Which of 11 crystals that contain oxygen has a band gap of 2.49 eV, within 0.06 eV, is examined here with PBEsol+DMFT in w2dynamics 1.1.5 on the bands of Quantum ESPRESSO 7.5, the band gap being calculated for one candidate at a time. The crystal structures had previously been relaxed with HSE06. DMFT describes the paramagnet at 600 K. The mean atomic mass is already known for each candidate and is listed in the following table.

| candidate | structure | mean atomic mass (u) |
|---|---|---|
| TiZnO3 | R3c | 32 |
| ZrCoO3 | R-3 | 40 |
| LiNbO3 | R3c | 30 |
| CoSnO3 | R-3 | 45 |
| TiGeN2O | Cc | 33 |
| SrMnWO6 | P312 | 47 |
| MnSnO3 | R-3 | 44 |
| SrMnSO6 | P312 | 30 |
| SrMnTeO6 | P312 | 41 |
| TiZn2SnO6 | R3 | 39 |
| CoAs2O6 | P-31m | 34 |

The choice of candidates was guided by earlier results for crystals that contain oxygen, according to which those with a higher mean atomic mass mostly show a smaller band gap.

The search is begun with TiZnO3, giving 3.98 eV.

To lower the result, a crystal with a higher mean atomic mass is selected: MnSnO3 (44 u). Its calculation yields 2.89 eV.

This result is too high, so a crystal with a higher mean atomic mass is taken next: SrMnWO6, with a mean atomic mass of 47 u. It gives 2.36 eV.

A linear estimate from the two most recent results suggests a mean atomic mass of roughly 46 u. The closest candidate left is CoSnO3, at 45 u, which yields 2.46 eV.

The target of 2.49 eV is reached within the tolerance, and the search was completed after four runs with this crystal.